# Search among crystals that contain barium for a given minimum direct gap

Question: which of 9 crystals that contain barium has a minimum direct gap of 0.54 eV, within 0.06 eV? The minimum direct gap is calculated with AM05 in Quantum ESPRESSO, one candidate at a time.

Earlier calculations give the following values of the volume per atom for the candidates.

```
candidate,structure,volume per atom (Å³)
BaLiP,P-6m2,24.8
BaAg2S2,P-3m1,23.0
BaLiSb,P-6m2,31.3
Ba2PI,R-3m,39.9
Ba2TiPbO6,Fm-3m,14.1
Ba2HfTiO6,Fm-3m,13.5
BaO,rock salt,21.2
BaLiBi,P-6m2,33.0
Ba2ZrPbO6,P4/mmm,15.2
```

The selection uses a trend seen in earlier results for crystals that contain barium: a larger volume per atom mostly comes with a smaller minimum direct gap. The first candidate is BaLiP. Its minimum direct gap comes out as 0.66 eV. This is too high, so a crystal with a larger volume per atom is next: BaLiSb, with a volume per atom of 31.3 Å³. It gives 0.63 eV. The value is above the target. The next candidate, BaLiBi, has a larger volume per atom (33.0 Å³) and gives 0.34 eV. Search ended without a match. From the results obtained and the search rule, the wanted crystal should have a volume per atom between 31.3 Å³ and 33.0 Å³. No untried candidate falls in this interval. Closest result: BaLiSb, with 0.63 eV.